The target is a band gap of 0.771 eV for AlInAs2 (P3m1), with a tolerance of 0.020 eV. Runs with HSE06@PBE in GPAW are made at different values of the strain along [0001] under uniaxial stress until it is met. The geometries used here come from an earlier relaxation with PBEsol. The accessible settings are limited to 0, +1.2, +2.4 and +3.6 %.

A first run at 0 % gives 1.186 eV.

The opening run, at an outermost setting, returned a value above the target. All remaining candidates lie on one side of it. The search continues with +2.4 %, which gives 0.927 eV.

A straight line through the last two runs reaches the target at about +3.8 %. The nearest available setting is +3.6 %, which gives 0.784 eV.

With this value the target is reached within the tolerance. The search is complete.